I search for the pressure that gives HfAl2PbO6 (P4/mmm) a mean nearest-neighbour distance of 1.9716 Å (tolerance 0.0008 Å), calculating with PBEsol in Quantum ESPRESSO 7.5. The settings available to me are 0, 2, 4 and 6 GPa, and no others.

The first setting I try is 0 GPa. Result: 1.9822 Å.

Pressure usually brings the atoms closer together. With the current value too high, that points me to 4 GPa, and the run there gives 1.9714 Å. That is within the tolerance, so I stop here after two runs.